At which pressure does AlCuF4 (P-43m) reach a volume per atom of 12.75 Å³, within 0.05 Å³? We answer that by running r2SCAN calculations in GPAW. Keep in mind that the choices are 0, 2, 4 and 6 GPa. We can't do a run at any other setting.

First try: 0 GPa, which gives 13.73 Å³. So far the result is too high. The physics helps here: pressure lowers the volume per atom. Following that, we pick 4 GPa, which comes out at 13.03 Å³. From a straight line through the last two runs, the target should be around 5.6 GPa. We run at 6 GPa, the nearest available setting, and get 12.78 Å³. This result meets the target within the tolerance, and with three runs made, we're finished.